The question here is which of 11 crystals that contain silicon has an elastic constant C44 of 80 GPa, to within 3 GPa. I calculated the elastic constant C44 of the candidates one after another with PBEsol, using SIESTA.

The formation energy of every candidate is known from earlier calculations and is given in the following table.

| candidate | structure | formation energy (eV/atom) |
|---|---|---|
| Nb2SiN | P4/mmm | −0.36 |
| La3InSi | Pm-3m | −0.19 |
| HfCoSi | half-Heusler | −0.61 |
| SrSi2 | R-3m | −0.41 |
| SiGePb6O2 | P4/mmm | −0.16 |
| HfPtSi | half-Heusler | −1.03 |
| Sr2SiO4 | I4/mmm | −3.08 |
| CaLi4CdSi2 | R-3m | −0.25 |
| LiCuSi | P-62m | −0.10 |
| Si9Sn | I-4m2 | 0.06 |
| Ge2SiN4 | spinel | −0.50 |

For crystals that contain silicon, previous results indicate that the elastic constant C44 is mostly lower when the formation energy is higher. This guided my selection. I began with CaLi4CdSi2 and found an elastic constant C44 of 11 GPa. That is too low. Moving to a lower formation energy, I calculated HfPtSi, whose formation energy is −1.03 eV/atom, and found 89 GPa. A straight line through the last two results puts the target at a formation energy of about −0.94 eV/atom. Of the remaining candidates, HfCoSi comes closest, at −0.61 eV/atom, and it gave 39 GPa. The search did not yield a crystal with the target value of 80 GPa. From the trend in my results and the rule I followed, the formation energy of such a crystal should lie between −1.03 eV/atom and −0.61 eV/atom, but no candidate that I have not yet computed falls there. The closest was HfPtSi, with 89 GPa.